## Crystals of space group Fm-3m: selection by formation energy

Which of 12 crystals of space group Fm-3m has a formation energy of -2.957 eV/atom, within 0.100 eV/atom? The formation energy is calculated for one candidate at a time with r2SCAN in VASP 6.6.1.

The mean nearest-neighbour distance of each candidate is known from earlier calculations and is listed below.

```
candidate   mean nearest-neighbour distance (Å)
La2TiFeO6                                  2.11
MgPb2TeO6                                  2.11
Rb2GeF6                                    2.08
Ba2TaGaO6                                  2.18
AuPt7                                      2.80
Na3YCl6                                    2.83
FeCu7                                      2.54
Cs2CuPbBr6                                 2.89
Cs2NaLaBr6                                 3.13
CsIn2MoF6                                  2.38
Mg2HfTiO6                                  2.09
Ba2NbSnO6                                  2.21
```

Within crystals of space group Fm-3m, earlier work shows that a higher formation energy is mostly found together with a larger mean nearest-neighbour distance, and candidates are chosen accordingly. Starting with MgPb2TeO6, one obtains -1.681 eV/atom. With the result above the target, Rb2GeF6 follows, having a mean nearest-neighbour distance of 2.08 Å, which is smaller. Its result is -3.006 eV/atom. This crystal meets the target within the tolerance and is the one sought, found after two runs.